Among 11 films with (001) faces, one with an ionisation energy of 6.476 eV, within 0.100 eV, is wanted. Calculations with PBE in GPAW treat one candidate at a time. The structures used here come from an earlier relaxation with r2SCAN. The table below lists the band gap of each candidate, as known from earlier calculations.

```
candidate,crystal structure,film,band gap (eV)
SnSe(001),rock salt,6.0 Å,0.96
InAs(001),Pa-3,11.1 Å,0.38
ZnS(001),P4_2/mnm,11.4 Å,2.46
MgS(001),rock salt,12.9 Å,2.77
SiGeO4(001),C2,19.0 Å,3.17
ZrGeO4(001),I4_1/a,10.5 Å,3.88
NaIO4(001),I4_1/a,14.7 Å,2.41
AuTeI(001),P2_1/c,10.7 Å,0.96
TaNO(001),P2_1/c,5.2 Å,1.77
MgF2(001),Pa-3,9.9 Å,5.73
CsI3(001),Pnma,15.1 Å,1.93
```

In earlier results for films with (001) faces, the band gap and the ionisation energy mostly rise together, so a larger band gap points to a higher ionisation energy. This rule informs the choice.

A first calculation for NaIO4(001) gives an ionisation energy of 8.198 eV. The value lies above the target. A smaller band gap is called for, and InAs(001), at 0.38 eV, gives 4.747 eV. The straight line through the previous two results points to a band gap of about 1.40 eV. The nearest candidate left is TaNO(001), whose band gap is 1.77 eV. The result is 6.488 eV. The tolerance is satisfied. The search ends with this crystal.